## Which of the crystals of space group Pmmm has the wanted density

One candidate at a time, MACE-MPA-0 runs in MACE 0.3.16 look for a crystal among 13 crystals of space group Pmmm with a density of 8.2 g/cm³, within 0.4 g/cm³. The table gives the known mean atomic mass for every candidate.

| candidate | mean atomic mass (u) |
|---|---|
| Ge3SnTe4 | 105.88 |
| Ti2AlGa | 48.11 |
| Mn2Ni3Pt3 | 108.90 |
| ZrTi7Si8 | 40.69 |
| CoCuPt2 | 128.16 |
| NiCu8Pt3 | 96.03 |
| HfTi3O8 | 37.51 |
| SrHfSnPbO6 | 68.80 |
| Ce4Cu2AuPd | 123.87 |
| CaCuSeO | 49.65 |
| MnCoNiPt | 91.91 |
| ZrSi2SnO8 | 32.84 |
| Al7NiCu4 | 41.81 |

Among crystals of space group Pmmm, those whose mean atomic mass is higher have mostly shown a higher density in earlier results. The search uses this as a guide.

1. The first candidate, ZrSi2SnO8, gives 5.1 g/cm³.
2. Since the result falls short of the target, the next candidate is chosen with a higher mean atomic mass. This is SrHfSnPbO6, with a mean atomic mass of 68.80 u, and its calculation yields 8.1 g/cm³.

This crystal is the one the search was looking for.